I looked for the biaxial strain in the (10-10) plane at which the density of Si4Ge5Sn (R3m) comes to 4.250 g/cm³, within 0.005 g/cm³, using PET-OMat-S in UPET 0.3.1. The setup allows runs at -1.5, -1, -0.5 and 0 % and at no other settings.

The first run, at 0 %, gives 4.220 g/cm³.

The value so far is too low. Since stretching a crystal usually lowers its density, the next run was -1 %, which gave 4.282 g/cm³.

Drawing a straight line through the last two results puts the target near -0.48 %. I ran the nearest setting, -0.5 %, and got 4.251 g/cm³.

This meets the target of 4.250 g/cm³ within the tolerance, and the search stops after three runs.